At what pressure does the band gap of GeBr4 (P2_1/c) come to 2.60 eV, within 0.01 eV? This is answered by calculations with LDA, carried out in GPAW 26.7.0. All crystal structures in this set come from an earlier relaxation with r2SCAN+D3(BJ). The settings covered by the runs are 0, 1, 2 and 3 GPa. No other settings can be checked with this data.

At 0 GPa, the first calculation gives 2.74 eV. The search started at one end of the available settings. That first value is too high, so the remaining candidates all lie on one side, and 2 GPa comes next. Its result is 2.63 eV.

The last two runs define a straight line that meets the target at about 2.5 GPa. The nearest setting available is 3 GPa, where the calculation gives 2.59 eV. This meets the target of 2.60 eV within the tolerance. The search took three runs in total.